The question is which of 11 lithium-doped crystals that contain germanium has a change in volume per atom of 0.42 %, within 0.06 %. The change in volume per atom was calculated for one candidate at a time, with r2SCAN in the unnamed code.

The table below gives the distance to the site's neighbours of the candidates, taken from earlier calculations.

```
candidate     crystal structure                      defect  mean distance to neighbours (Å)
GeNi2O4                  spinel  Li-doped, cell of 28 atoms                            2.067
Ge3SnC4                      Pm  Li-doped, cell of 32 atoms                            2.167
Ge3N4                    P6_3/m  Li-doped, cell of 42 atoms                            1.911
Cu3Ge                  P6_3/mmc  Li-doped, cell of 24 atoms                            2.601
Ge                      diamond  Li-doped, cell of 32 atoms                            2.462
ZnCu2GeTe4                  I-4  Li-doped, cell of 40 atoms                            2.661
BaMg2Ge2                 I4/mmm  Li-doped, cell of 25 atoms                            2.789
Mg2Zn2SiGeS8               C2/m  Li-doped, cell of 28 atoms                            2.512
GeO2                     rutile  Li-doped, cell of 24 atoms                            1.968
SiGe                zinc blende  Li-doped, cell of 54 atoms                            2.473
Mg2Ge              antifluorite  Li-doped, cell of 48 atoms                            2.778
```

For lithium-doped crystals that contain germanium, previous results indicate that the distance to the site's neighbours and the change in volume per atom tend to move in opposite directions: where the distance to the site's neighbours is larger, the change in volume per atom is mostly smaller. This informs the order of candidates.

1. For the first candidate, Li-doped SiGe, the change in volume per atom comes out as 0.34 %.
2. Too low, so Li-doped Ge was next, as its distance to the site's neighbours of 2.462 Å is smaller. The result was 0.43 %.

The result agrees with 0.42 %, which identifies this crystal as the one sought.